At which pressure does the maximum zone-centre phonon frequency without LO shift of CsHf2InO6 (P4/mmm) reach 792 cm⁻¹, within 4 cm⁻¹? This is answered by calculations with MACE-MPA-0 in MACE 0.3.16. For this question, the available settings are 0, 3, 6 and 9 GPa only.

A first calculation at 0 GPa gives 719 cm⁻¹. Since the first run sat at the end of the available range and fell short of the target, the remaining candidates all lie on one side. 6 GPa is taken next and yields 770 cm⁻¹.

A straight line through the last two runs reaches the target at about 8.6 GPa. The nearest available setting is 9 GPa, which gives 795 cm⁻¹. The target is reached within the tolerance after three runs, and the search ends here.